Here is the question. Which of these 12 crystals of four elements has an effective hole mass of 0.73 mₑ, within 0.10 mₑ? We calculate the effective hole mass one candidate at a time, with r2SCAN+rVV10 in VASP. Before these calculations, the crystal structures had been relaxed. The method for that was PBE.

First, the known values. Earlier calculations give each candidate's band gap, as listed here.

```json
[
  {"candidate": "KNa2SbI6 (P4/m)", "band gap (eV)": 0.416},
  {"candidate": "Zr2TiSnS8 (C2/c)", "band gap (eV)": 0.318},
  {"candidate": "CeIn2PbO6 (R32)", "band gap (eV)": 0.737},
  {"candidate": "Mg2SiGeO6 (R3)", "band gap (eV)": 5.089},
  {"candidate": "LaScSb2O6 (R3m)", "band gap (eV)": 3.665},
  {"candidate": "AlGaInP3 (P3m1)", "band gap (eV)": 1.360},
  {"candidate": "KSn2BiO6 (Amm2)", "band gap (eV)": 1.507},
  {"candidate": "TaPb2BiO6 (Amm2)", "band gap (eV)": 1.988},
  {"candidate": "Al3GaSb2As2 (Fmm2)", "band gap (eV)": 0.808},
  {"candidate": "YMg2NbO6 (Cc)", "band gap (eV)": 3.843},
  {"candidate": "LaYCr2O6 (R3)", "band gap (eV)": 2.422},
  {"candidate": "Ca2TiSnO6 (P4/mmm)", "band gap (eV)": 2.185}
]
```

We can lean on earlier results for crystals of four elements. In those, the effective hole mass is mostly larger where the band gap is larger. So we pick candidates with that in mind. Take YMg2NbO6 first. It gives 4.00 mₑ. That is too high. So we want a crystal whose band gap is smaller. We take Zr2TiSnS8, with a band gap of 0.318 eV. It gives 0.35 mₑ. Use the last two results for a linear estimate. It gives a band gap near 0.685 eV. The best match left is CeIn2PbO6, at 0.737 eV, which gives 2.20 mₑ. The last two results define a straight line. That line reaches the target near a band gap of 0.404 eV. So we take KNa2SbI6, at 0.416 eV, and get 0.82 mₑ. This is close enough to 0.73 mₑ. So this crystal is the one we wanted.